Here we're looking for the biaxial strain in the (110) plane that gives Si (diamond) a mean nearest-neighbour distance of 2.308 Å, within 0.003 Å. The calculations are done with PBEsol in GPAW 26.7.0. We can only run it at -3, -1.5, 0, +1.5 and +3 %, so those are the settings to pick from.

Our first run is at 0 %, and it comes out at 2.356 Å. So far the result is too high. The physics helps here: stretching a crystal usually moves its atoms apart. Following that, we pick -1.5 %, which comes out at 2.331 Å. A straight line through the last two runs hits the target at about -2.9 %. The nearest setting we can use is -3 %, which gives 2.310 Å. This is close enough to 2.308 Å, within the tolerance, so the search is done after three runs.